Finding the pressure that gives AlB3N4 (Imm2) a chosen lattice parameter b

The target is a lattice parameter b of 12.660 Å for AlB3N4 (Imm2), within 0.030 Å, and the variable to adjust is the pressure. Each run was a calculation with PBE+D3(BJ) in VASP. The calculations were limited to the settings 0, 0.5, 1, 1.5 and 2 GPa. Any answer therefore refers to one of these values rather than to a point in between.

The first run, at 0 GPa, gives 13.252 Å. It is known that pressure usually shortens the lattice parameters. As the result up to this point was too high, this pointed towards 1 GPa, which gave 12.867 Å. A straight line through the last two runs reaches the target at about 1.54 GPa. The nearest available setting is 1.5 GPa, which gives 12.716 Å. The value moved towards the target without reaching it, so 2 GPa was tried next and gives 12.581 Å. No setting gave a result within the tolerance. The target of 12.660 Å lies between the results for 1.5 GPa and 2 GPa, which are neighbouring settings, but neither is close enough. The nearer of the two is 1.5 GPa, with 12.716 Å, and a straight line between the two results reaches the target at about 1.71 GPa.